The goal is to find, among 13 crystals that contain bromine, a crystal with an electronic permittivity of 2.61. A deviation of 0.08 is accepted. The electronic permittivity of each candidate is computed separately with PBEsol in VASP 6.6.1.

Earlier calculations give the minimum direct gap for every candidate. The following table lists them.

```
candidate,structure,minimum direct gap (eV)
Cs2BrCl,P4/mmm,4.6
Na3BrCl2,P-3m1,4.2
Cs2NaScBr6,Fm-3m,3.2
K2HBrO,P2_1/m,3.6
MgBr2,rutile,3.1
K3Mo2BrO7,P6_3/mmc,3.1
K2PtBr4,P4/mmm,1.4
Cs3BrCl2,P-3m1,4.5
Li2SnBr4Cl2,I4/mmm,1.4
Li2CuBr3,P-3m1,2.0
Cs2NaBr3,P-3m1,4.0
Tl2BrCl,R-3m,1.9
Rb2PdBr4,P4/mmm,1.3
```

For crystals that contain bromine, earlier results link the minimum direct gap and the electronic permittivity. Where the minimum direct gap is larger, the electronic permittivity is mostly lower. This guides the selection.

We start with Cs2NaScBr6. The calculation gives 3.41.

This is too high. A crystal with a larger minimum direct gap is next: Cs3BrCl2, with 4.5 eV. It gives 2.56.

This is the crystal that was looked for. No further candidates need to be checked.